The task is to find a crystal with an elastic constant C13 of 46.26 GPa, within 4.00 GPa. There are 8 crystals that contain phosphorus to choose from. We calculate them one by one with PET-OMat-S in UPET.

We already have the mean nearest-neighbour distance for all candidates from earlier calculations. They are listed below.

| candidate | mean nearest-neighbour distance (Å) |
|---|---|
| AlIn7P8 (P-42m) | 2.5194 |
| NaLi2LaP2 (P-3m1) | 2.6897 |
| NiAgPI (R3m) | 2.4544 |
| CrWP2 (P3m1) | 2.3797 |
| Ga2PCl (R-3m) | 2.6562 |
| GaB2PN2 (I-4m2) | 1.7850 |
| K6AsP (P-6m2) | 3.3603 |
| AlGa2P3 (P3m1) | 2.3826 |

Among crystals that contain phosphorus, a larger mean nearest-neighbour distance mostly goes with a lower elastic constant C13. Earlier results show this. It guides our choice. We start with NaLi2LaP2. The result is 24.21 GPa. This is too low. So we pick a crystal with a smaller mean nearest-neighbour distance: AlIn7P8, with 2.5194 Å. It gives 46.83 GPa. With this crystal the search is complete.